We look among 11 crystals of three elements for one whose effective electron mass equals 1.2 mₑ to within 0.1 mₑ. Each candidate in turn receives a PBE calculation in GPAW. For each candidate, the minimum direct gap is already known from previous calculations. The table collects these values.

```
candidate         minimum direct gap (eV)
ZrGeO4 (P2_1/m)                     3.874
Ge2SnN4 (P2_1/m)                    0.907
Al3BiSb2 (I-4m2)                    0.681
Zr3TiO8 (I-42m)                     3.475
Mg3HgF8 (Pmmm)                      3.139
ZrSi5N8 (R-3m)                      1.574
Hg2As3I (C2/c)                      0.745
K2Sn2O3 (R-3m)                      1.235
ZnPbSe2 (P3m1)                      1.326
KBiS2 (R-3m)                        1.742
Na2PdC2 (P-3m1)                     0.907
```

Earlier results for crystals of three elements show that those with a larger minimum direct gap mostly have a larger effective electron mass. This guides the choice of candidates. A first calculation, for KBiS2, returns 0.3 mₑ. This result is too low, so we turn to a crystal with a larger minimum direct gap: Mg3HgF8, whose minimum direct gap is 3.139 eV. It gives 0.7 mₑ. We are below the target and move to ZrGeO4, whose minimum direct gap of 3.874 eV is larger. This gives 1.2 mₑ. The crystal therefore satisfies the condition, and the search stops here.